### Crystals that contain germanium: selection by minimum direct gap

The aim is to find, among 9 crystals that contain germanium, one with a minimum direct gap of 2.01 eV to within 0.20 eV. Candidates are calculated one after another using r2SCAN in VASP 6.6.1. The calculations start from structures previously relaxed with PBE.

Each candidate's mean atomic mass, known beforehand, is given in the following table.

```
candidate,structure,mean atomic mass (u)
LaNbGe2O6,Amm2,47.3
HfGe3O8,Immm,43.7
Ge2SnTe3,Cm,107.8
SiGe3O8,C2,31.2
Y2SiGeO7,Cm,35.5
Ge4Te2SeS,P2/m,82.1
TiGe3O8,C2/m,32.8
GeSnTeS,R3m,87.8
Si4GeC5,I-4m2,24.5
```

Among crystals that contain germanium, a higher mean atomic mass has mostly gone with a smaller minimum direct gap in earlier results. The choice of candidate follows this. Calculation begins with Y2SiGeO7, which gives 4.99 eV. This is too high, so a crystal with a higher mean atomic mass comes next: GeSnTeS, whose mean atomic mass is 87.8 u. It gives 0.55 eV. Because the last result is too low, HfGe3O8 is chosen next for its lower mean atomic mass, 43.7 u. It yields 1.94 eV. With this value inside the tolerance, the search is complete after three runs.